### Screening of crystals that contain aluminium for a wanted effective electron mass

Among 9 crystals that contain aluminium, one with an effective electron mass of 0.19 mₑ, within 0.01 mₑ, is sought. The effective electron mass is calculated for one candidate after another with PBE in VASP. The minimum direct gap of each candidate is known from earlier calculations and is listed below.

| candidate | minimum direct gap (eV) |
|---|---|
| AlCuNCl (P3m1) | 1.972 |
| LuAlGaInO6 (Cm) | 2.297 |
| Al4GaBN6 (P3m1) | 3.422 |
| ZnAl2Se4 (I-4) | 2.140 |
| Al6Ga2P7N (Cm) | 0.598 |
| Sc3Al2InN6 (P3m1) | 1.708 |
| Al2Ga2SbAs3 (Cm) | 0.512 |
| Al2InSbAs2 (Imm2) | 0.307 |
| GaAl3N4 (Cm) | 3.353 |

Earlier results for crystals that contain aluminium show that a larger minimum direct gap mostly goes with a larger effective electron mass. This is used to guide the choice. As the first candidate, Al2Ga2SbAs3 is calculated, and its effective electron mass comes out as 0.05 mₑ. The result falls short of the target, and a candidate with a larger minimum direct gap is therefore chosen, namely Sc3Al2InN6 (1.708 eV). It yields 0.30 mₑ. This is too high, so a crystal with a smaller minimum direct gap is taken next: Al6Ga2P7N, with 0.598 eV. It gives 0.19 mₑ. This crystal is therefore the one sought, and the search is ended.